At which strain along [100] under uniaxial stress does the density of Hf4CN3 (Cmmm) reach 13.810 g/cm³, within 0.020 g/cm³? Calculations with PBEsol in VASP answer this. Runs are possible only at -3, -1.5, 0, +1.5 and +3 %.

The first run, at +3 %, gives 13.588 g/cm³. So far the result is too low. Since stretching a crystal usually lowers its density, the next run uses +1.5 %. The result is 13.693 g/cm³. A straight line through the last two runs reaches the target at about −0.2 %. The nearest available setting is 0 %. It gives 13.802 g/cm³. This falls within the tolerance of the target value, 13.810 g/cm³. The search ends after three runs.